### Tuning the in-plane stress of Ba2SrTi3O9 (Amm2) by biaxial strain in the (001) plane

For Ba2SrTi3O9 (Amm2), the question is which biaxial strain in the (001) plane gives an in-plane stress of 4.2 GPa, with a tolerance of 0.8 GPa. The runs use MACE-MPA-0+D3(BJ) in MACE. Calculations are available only at -2.4, -1.2, +1.2 and +2.4 %.

Starting at −1.2 %, the result is −4.4 GPa.
The value found up to this point is too low. More stretching needs more tensile stress, so the search moves to +2.4 %, where the result is 7.3 GPa.
A linear estimate from the two latest runs gives about +1.4 %. Running at +1.2 %, the closest available setting, yields 3.9 GPa.
Since the value is now within the tolerance, no further runs are needed. The search took three runs in all.